## Finding the biaxial strain in the (0001) plane that gives SiGe2Sn (P3m1) a chosen mean nearest-neighbour distance

The aim is to find the biaxial strain in the (0001) plane at which SiGe2Sn (P3m1) has a mean nearest-neighbour distance of 2.482 Å, to within 0.002 Å. Each trial setting is calculated with PET-MAD-S 1.6 using UPET 0.3.1. Runs are available at -2, -1, 0, +1 and +2 % and at no other settings.

A first calculation at 0 % returns 2.502 Å. The value obtained so far is too high. Since stretching a crystal usually moves its atoms apart, the next run uses -2 %, which gives 2.482 Å. With this result inside the tolerance, we stop after two runs.